**Tuning the ionisation energy of ZrHf2Se6 (single layer) by biaxial strain in its plane**

To find the biaxial strain in its plane giving ZrHf2Se6 (single layer) an ionisation energy of 5.62 eV (tolerance 0.02 eV), a series of PBEsol calculations was run in GPAW. Only the settings -1.5, 0, +1.5 and +3 % can be run.

A first calculation at 0 % yields 5.48 eV.

The result falls short of the target. A second run at +3 %, needed to establish the direction, yields 5.77 eV.

A linear estimate from the last two points puts the target near +1.4 %. The run at +1.5 %, the closest available setting, gives 5.63 eV.

Result: +1.5 %, with 5.63 eV. The target of 5.62 eV is met after three runs.